Searching films with (001) faces for a wanted ionisation energy

Target: an ionisation energy of 6.8 eV, within 0.1 eV, among 10 films with (001) faces. Calculations are PBEsol in VASP, one candidate per run. Here is the mean nearest-neighbour distance of each candidate, as known from earlier work:

| candidate | crystal structure | film | mean nearest-neighbour distance (Å) |
|---|---|---|---|
| Mg6SiSn2(001) | Immm | 21.0 Å | 2.788 |
| GeSnO4(001) | P-42_1m | 12.2 Å | 1.933 |
| ZnS(001) | P4_2/mnm | 11.4 Å | 2.259 |
| SrCaSi(001) | Pnma | 18.0 Å | 3.044 |
| ZrHfO4(001) | P2/c | 7.9 Å | 2.050 |
| Na2Li3F5(001) | – | 10 Å, Na at the surface | 2.002 |
| CsCl(001) | rock salt | 3.5 Å | 3.450 |
| GeO2(001) | Pbcn | 4.8 Å | 1.749 |
| BaLa2HfO6(001) | – | 9 Å, La at the surface | 2.166 |
| Ga2O3(001) | C2/m | 11.3 Å | 1.850 |

For films with (001) faces, earlier results suggest that when the mean nearest-neighbour distance is larger, the ionisation energy is mostly lower. That guides my next pick. Candidate 1 is GeO2(001). Result: 8.3 eV. That is too high, so next is a crystal with a larger mean nearest-neighbour distance: ZnS(001), at 2.259 Å. It gives 6.1 eV. A straight line through the last two results puts the target at a mean nearest-neighbour distance of about 2.097 Å. Among those left, ZrHfO4(001) comes nearest (2.050 Å), and it gives 6.0 eV. The result for ZrHfO4(001) moved away from the target, against the rule of thumb, so the mean nearest-neighbour distance is not all that counts. To bring the value up I chose Ga2O3(001), whose mean nearest-neighbour distance of 1.850 Å is smaller. Its result is 6.8 eV. Good enough: this crystal meets the target, and it took four runs.